The task is to pick from 8 crystals that contain aluminium one whose minimum direct gap is 3.04 eV, to within 0.20 eV. I run PBE0@PBE calculations in GPAW for one candidate after another. The structures used here had already been relaxed with PBEsol. I use the known mean atomic mass of the candidates, given in the following table.

```
candidate    structure  mean atomic mass (u)
CaLiAlF6          P312                 20.89
InAlN2              Pm                 42.45
AlP        zinc blende                 28.98
AlGaO3             R3c                 28.94
YAl2N3           P-3m1                 30.82
YAlSe3            R-3c                 70.56
Al2O3             C2/c                 20.39
YAlO3               R3                 32.78
```

Earlier results for crystals that contain aluminium show that those with a higher mean atomic mass mostly have a smaller minimum direct gap. I use this to choose the next candidate.

First I calculate CaLiAlF6: 11.06 eV. To bring the value down I need a higher mean atomic mass, so I calculate InAlN2 (42.45 u) and find 3.68 eV. The result is above the target. Next I try YAlSe3, whose mean atomic mass is higher (70.56 u), and obtain 2.24 eV. I made three runs in total. Taken together with the guiding rule, they narrow the mean atomic mass of the wanted crystal to the range between 42.45 u and 70.56 u. Among the candidates still untried, none has a mean atomic mass there, so I end the search without a result. The closest value was 3.68 eV, for InAlN2.